A target minimum direct gap for SiGeSn2O8 (P2/m) and the biaxial strain in the (001) plane that yields it

This search concerns SiGeSn2O8 (P2/m). We want its minimum direct gap to come to 1.29 eV, within 0.02 eV, by choosing the biaxial strain in the (001) plane. Each setting is calculated with PBEsol in VASP 6.6.1. Only a fixed set of settings is available. These are 0, +1.5, +3 and +4.5 %.

A first run at 0 % gives 1.43 eV.

The first run sits at one end of the available settings. Its value is too high. Settings on one side remain to be tried. Next comes +1.5 %, with a result of 1.28 eV.

This result matches 1.29 eV within the tolerance. So the search is complete.